Goal: among 9 crystals of space group Fm-3m, find one with a band gap of 2.11 eV within 0.10 eV. The band gap is computed with LDA in GPAW for one candidate after another.

The table below lists the mean nearest-neighbour distance of each candidate from earlier calculations.

| candidate | mean nearest-neighbour distance (Å) |
|---|---|
| Mg2NbAlO6 | 2.000 |
| Sr2FeI6 | 2.795 |
| Cs2InBiF6 | 2.478 |
| TiTaRh6 | 2.688 |
| Sr2NbAlO6 | 2.063 |
| KScTi2O6 | 2.057 |
| Ba2ZrHfO6 | 2.237 |
| Ca2NbAlO6 | 2.028 |
| LaYSn6 | 3.281 |

Earlier results for crystals of space group Fm-3m show that those with a larger mean nearest-neighbour distance mostly have a smaller band gap. This relation guides the choice among the candidates. Starting with Ba2ZrHfO6, I obtain a band gap of 3.32 eV. That is too high, so the next candidate should have a larger mean nearest-neighbour distance. I chose TiTaRh6, whose mean nearest-neighbour distance is 2.688 Å. It gives 0.00 eV. A straight line through the last two results puts the target at a mean nearest-neighbour distance of about 2.401 Å. Of the remaining candidates, Cs2InBiF6 comes nearest (2.478 Å), and it gives 1.42 eV. I stopped the search at this point. According to the results so far and the rule that guided the selection, a suitable crystal would need a mean nearest-neighbour distance between 2.237 Å and 2.478 Å. No remaining candidate on my list meets that condition. The nearest I reached was 1.42 eV, for Cs2InBiF6, over three runs in total.